# Selection of a crystal with a target minimum direct gap from crystals that contain aluminium

The target is a minimum direct gap of 0.60 eV, within 0.10 eV, among 11 crystals that contain aluminium. The minimum direct gap is obtained for one candidate at a time from LDA calculations in Quantum ESPRESSO. All values refer to crystal structures that had been relaxed with r2SCAN in an earlier step. The table below lists the candidates together with their mean atomic masses, which are already known.

```
candidate   structure  mean atomic mass (u)
Al3GaIn2P6       P3m1                    47
ScNb2AlO8        C222                    32
YAlGa2N4          I-4                    39
TaAlO4           P2/c                    45
YAlO3            Imma                    33
ScAlCd4O7    P6_3/mmc                    49
AlGa4In3P8         Pm                    56
GaAlAs2           R3m                    62
LaTiAlPbO6   P4_2/mmc                    52
AlIn2N3            Cc                    50
BaHfAl2O6      P4/mmm                    47
```

Within crystals that contain aluminium, earlier results show a smaller minimum direct gap mostly accompanying a higher mean atomic mass, which guides the selection.

A first calculation for YAlGa2N4 yields 2.46 eV.

This is too high, so a crystal with a higher mean atomic mass is taken next: LaTiAlPbO6, whose mean atomic mass is 52 u. It gives 2.29 eV.

Since the value is too high, a candidate with a higher mean atomic mass follows, namely GaAlAs2 with 62 u. The calculation gives 0.68 eV.

This crystal is therefore the one sought, and the search ends.